I want the minimum direct gap of Si3GeO8 (Cmmm) to come to 3.87 eV, within 0.02 eV, and I search for the biaxial strain in the (001) plane that achieves this with PBE calculations in GPAW. I took crystal structures that had already been relaxed with PBEsol. I can only run the calculations at 0, +0.8, +1.6 and +2.4 %, so the answer must be picked from these settings.

My first run, at +1.6 %, gives 3.72 eV. This is too low, and one run does not tell me which way to go. So I make a second run at 0 %, which gives 3.90 eV.

The target lies between the results at 0 % and +1.6 %, so I try +0.8 %, which lies between them. It gives 3.81 eV. Neither 0 % nor +0.8 % gives a result within the tolerance, although they are neighbours and 3.87 eV lies between their results. There is no setting in between to try. The closest is 0 %, at 3.90 eV, and a straight line between the two results suggests about +0.27 %.